Matching a wanted band gap among crystals that contain tellurium

Here the aim is to find, among 8 crystals that contain tellurium, one with a band gap of 0.384 eV, within 0.040 eV. The calculations use PBEsol+D3(BJ) in GPAW and cover one candidate at a time. The structures used here come from an earlier relaxation with LDA. The following table gives the mean atomic mass of every candidate. This property is known in advance.

| candidate | structure | mean atomic mass (u) |
|---|---|---|
| Li2Zn3Te4 | P-43m | 80 |
| Cd3HgTe3S | R3m | 119 |
| Cd6TeSe2S3 | Cm | 88 |
| Cd3HgTe3Se | R3m | 125 |
| Cd6Hg2Te6SeS | R3m | 122 |
| NaLiZn3Te4 | P-43m | 82 |
| GaInAg2Te4 | Fmm2 | 114 |
| NaLiZn3Te4 | F-43m | 82 |

Among crystals that contain tellurium, the mean atomic mass and the band gap mostly move in opposite directions. So a higher mean atomic mass points to a smaller band gap. This guides the next choice.

The first candidate is NaLiZn3Te4 (F-43m). Its band gap comes out as 1.280 eV. The value is too high. So the search moves to a higher mean atomic mass. The next candidate is GaInAg2Te4 (114 u), which gives 0.000 eV. The result is too low. The next candidate is Cd6TeSe2S3, with a lower mean atomic mass of 88 u. It gives 0.373 eV. This crystal fits. Three runs were made in all.